### Which of the crystals that contain silver has the wanted density?

Which of 9 crystals that contain silver has a density of 10.511 g/cm³, within 0.200 g/cm³? We calculate the density for one candidate at a time with PBEsol in GPAW. The mean atomic mass is already known for each candidate and is listed below.

\begin{tabular}{lr}
\hline
candidate & mean atomic mass (u) \\
\hline
NaLiAg6I8 (F-43m) & 105.8 \\
CuAgHgSnS4 (I-4) & 77.4 \\
CuAgAu4Sn6 (P3m1) & 139.3 \\
MnIn2AgSeS3 (Cm) & 70.9 \\
CoAg (P3m1) & 83.4 \\
K2AgF4 (I4/mmm) & 37.4 \\
LiGaAg2 (Heusler) & 73.1 \\
NbAg3Te2S2 (Cmm2) & 92.0 \\
CuAgPdSb (P3m1) & 99.9 \\
\hline
\end{tabular}

Earlier work on crystals that contain silver suggests a helpful rule for them: where the mean atomic mass is higher, the density is mostly higher as well. This guides the choice. Starting with CuAgPdSb, the calculation gives 9.670 g/cm³. That is too low, so we turn to a crystal with a higher mean atomic mass: NaLiAg6I8, whose mean atomic mass is 105.8 u. It gives 5.063 g/cm³. Against the rule of thumb, the result for NaLiAg6I8 moved away from the target, so the mean atomic mass is clearly not all that counts. The search continues. With the result below the target, we try CuAgAu4Sn6, whose mean atomic mass of 139.3 u is higher. Its result is 10.622 g/cm³. It therefore matches the target of 10.511 g/cm³, and the search is complete.